At which share of Ag replaced by Au does the formation energy of InAg (Pm) come to −0.014 eV/atom, within 0.007 eV/atom? We answer this with PBEsol calculations in VASP. Calculations are available only at 0, 60, 80 and 100 %.

We begin at 80 %, which gives −0.137 eV/atom.

The result lies below the target. To establish the direction, a second run at 0 % is needed, and it gives −0.010 eV/atom.

This value falls within the tolerance, and no further runs are needed.

An interpolation between the runs puts the setting for exactly −0.014 eV/atom at about 2.5 %.